The aim is the pressure that brings the volume per atom of Zr2HfTiO8 (P-42m) to 10.27 Å³, within 0.02 Å³. Calculations with PBEsol in GPAW 26.7.0 answer this. The accessible settings are limited to 0, 2.5, 5, 7.5 and 10 GPa.

We start at 0 GPa, which gives 10.68 Å³.

As pressure lowers the volume per atom and the result so far is too high, the search moves to 2.5 GPa, giving 10.57 Å³.

From a straight line through the last two results, the target lies at about 9.3 GPa. We run at 10 GPa, the nearest setting available, and obtain 10.26 Å³.

The target of 10.27 Å³ is thus met within tolerance, after three runs.